Calculations with PBEsol in the unnamed code are used, one candidate at a time, to find which of 14 crystals that contain carbon reaches a c-axis phonon-limited resistivity at 300 K of 11.7 μΩ cm, allowing 2.0 μΩ cm. Values of the Drude plasma energy from earlier calculations are available for all candidates and are shown below.

| candidate | structure | Drude plasma energy (eV) |
|---|---|---|
| ZrNbC2 | P4/mmm | 5.919 |
| Nb2SiC | P-6m2 | 3.293 |
| Nb2C | CdI2 type | 3.191 |
| ZrVWC2 | R3m | 4.173 |
| Nb2VCN2 | P-6m2 | 3.727 |
| NbAlC2 | R-3m | 4.878 |
| HfTiC2 | P4/mmm | 3.494 |
| TaVC2 | R3m | 4.225 |
| Zr2CN | R-3m | 6.474 |
| TaNbC2 | P-3m1 | 4.731 |
| WMoC | P3m1 | 6.756 |
| ZrHf2CN2 | P-3m1 | 7.313 |
| Ta3VC2 | P3m1 | 2.649 |
| HfVWC2 | R3m | 4.181 |

Earlier results for crystals that contain carbon point to a tendency for the c-axis phonon-limited resistivity at 300 K to be lower when the Drude plasma energy is higher, and the search makes use of this.

Starting with TaVC2, the calculation gives 40.3 μΩ cm. That is too high, so a crystal with a higher Drude plasma energy is chosen next: ZrNbC2, whose Drude plasma energy is 5.919 eV. It gives 16.4 μΩ cm. Following a straight line through the last two results, the target should lie at a Drude plasma energy of about 6.252 eV. The nearest candidate still available is Zr2CN, with 6.474 eV, and it gives 11.7 μΩ cm. The result lies within the allowed deviation from the target, and this crystal ends the search.